**Finding the biaxial strain in the (010) plane that gives LaZn2 (Imma) a desired mean nearest-neighbour distance**

We want to find the biaxial strain in the (010) plane at which LaZn2 (Imma) has a mean nearest-neighbour distance of 2.794 Å, to within 0.002 Å, using PET-MAD-S 1.6 calculations in UPET. Calculations are available only at the following settings: -1.5, -0.75, 0, +0.75 and +1.5 %.

At 0 %, the first run gives 2.776 Å.

The value so far is too low. Since stretching a crystal usually moves its atoms apart, the next setting to try is +0.75 %, which gives 2.785 Å.

Following a straight line through the previous two results leads to about +1.50 %, so the next run is at +1.5 %. It gives 2.794 Å.

That is close enough to the target of 2.794 Å, and the search stops.